## Control of the minimum direct gap of Zn3Cd2Se2S3 (R3m) by the strain along [0001] under uniaxial stress

For Zn3Cd2Se2S3 (R3m), the strain along [0001] under uniaxial stress is sought at which the minimum direct gap comes to 1.00 eV within 0.01 eV. The runs use PBEsol in VASP 6.6.1. Calculations are available only at the following settings: -3, -1.5, 0, +1.5 and +3 %.

The run at 0 % comes first and gives 1.17 eV. The result lies above the target, and one run cannot show which way to move. The run at +3 % gives 1.00 eV. The result meets the target of 1.00 eV within the tolerance, so no further run is needed. The search took two runs.